The task is to find the biaxial strain in the (0001) plane at which SrMn2As2 (P-3m1) has a maximum atomic spin moment of 2.21 μB, to within 0.01 μB. I use LDA in VASP for the runs. The crystal structures used here had been relaxed beforehand with PBEsol. The available settings are -2, -1, 0, +1 and +2 %. I cannot run the calculation at any other value.

I start at 0 %, which gives 2.13 μB.

That is too low, and one run does not tell me which way to go, so I make a second run at −2 %. It gives 2.00 μB.

Drawing a straight line through the last two points, I expect the target at about +1.2 %. The run at +1 %, the nearest setting, gives 2.20 μB.

The value is within the tolerance, which completes the search in three runs.